We searched among 10 crystals that contain germanium for one with a volume per atom of 26.30 Å³, within 0.50 Å³, calculating the volume per atom with PBE in Quantum ESPRESSO for one candidate at a time. The table below gives the known mean atomic mass for every candidate.

| candidate | mean atomic mass (u) |
|---|---|
| SiGeSn2 (Pmm2) | 84.53 |
| HfTiCo3Si3Ge (Pm) | 62.23 |
| ScTlGe (half-Heusler) | 107.32 |
| LiAgGeO3 (Pmm2) | 39.24 |
| Li2ZnGe2O6 (P2) | 29.14 |
| Ge2SnO6 (C222) | 40.00 |
| Si2Ge3Pb (C222_1) | 80.21 |
| Si2GeSn (P3m1) | 61.88 |
| GeSe (R3m) | 75.80 |
| LiPd2Ge (Heusler) | 73.10 |

Earlier results for crystals that contain germanium link a higher mean atomic mass to a larger volume per atom in most cases, and this tendency served as a guide in choosing among them.

The search started with LiPd2Ge, whose volume per atom comes out as 14.05 Å³. As the value lies below the target, the search continued with ScTlGe, which has a higher mean atomic mass of 107.32 u and gives 26.30 Å³. Its value matches the target of 26.30 Å³ within the tolerance, so this is the crystal that was sought.